For InBi3S6 (R3m), the pressure is changed until the lattice parameter c comes to 54.700 Å, within 0.100 Å. Method: rev-vdW-DF2. Program: Quantum ESPRESSO 7.5. Runs are available only at 0, 0.5, 1 and 1.5 GPa.

The first run is at 1.5 GPa. It gives 53.619 Å. The value is too low, and pressure usually shortens the lattice parameters. So 0.5 GPa comes next. It gives 54.489 Å. The last step went the right way, but not far enough. The next run is at 0 GPa, further on. It gives 55.063 Å. The search ends without a match. 0 GPa and 0.5 GPa are neighbours, and 54.700 Å falls between their results. Neither is close enough. Closest: 0.5 GPa at 54.489 Å. Linear interpolation puts the target near 0.32 GPa.